Among 13 crystals of space group P-3m1, which one comes to a density of 9.7 g/cm³, within 0.4 g/cm³? To find out, PBE calculations are run in VASP, one crystal at a time.

For every candidate the mean atomic mass is known in advance. It is given in the table below.

| candidate | mean atomic mass (u) |
|---|---|
| Pt2C3 | 85.2 |
| Ta | 180.9 |
| Ti2WC3 | 52.6 |
| Si2As3 | 56.2 |
| Sn3I2 | 122.0 |
| Si3Cl2 | 31.0 |
| HfSi2N2 | 52.5 |
| InB2As3 | 60.2 |
| Sn2Bi2S | 137.5 |
| NaGaF2 | 32.7 |
| Pt2Se3 | 125.4 |
| Li2Sn | 44.2 |
| CaSc2N2 | 31.6 |

The choice is guided by a trend seen earlier for crystals of space group P-3m1. Those with a higher mean atomic mass mostly show a higher density.

We start with Ti2WC3. Its density comes out as 8.5 g/cm³. Too low, so a higher mean atomic mass is wanted next. InB2As3, with 60.2 u, gives 5.2 g/cm³. InB2As3 does not follow the rule of thumb: its result is further from the target. Other factors besides mean atomic mass play a part, so we go on. Since the value lies below the target, we take Pt2Se3, whose mean atomic mass is higher at 125.4 u. Its result is 9.7 g/cm³. So this crystal meets the target 9.7 g/cm³, and no further candidates need to be checked.